We ask at which share of Ge replaced by C the shear modulus of SiGe (zinc blende) reaches 54 GPa, within 2 GPa, and answer this with PBEsol calculations in CP2K. Calculations are available only at the following settings: 0, 25, 75 and 100 %.

A first calculation at 100 % gives a value of 189 GPa.
With the extreme setting already giving too high a value, the search can only proceed in one direction. The next run therefore uses 25 %, and the value it gives is 61 GPa.
That moved toward the target without reaching it. Continuing in the same direction to 0 % gives 55 GPa.
This meets the target of 54 GPa within the tolerance, which concludes the search after three runs.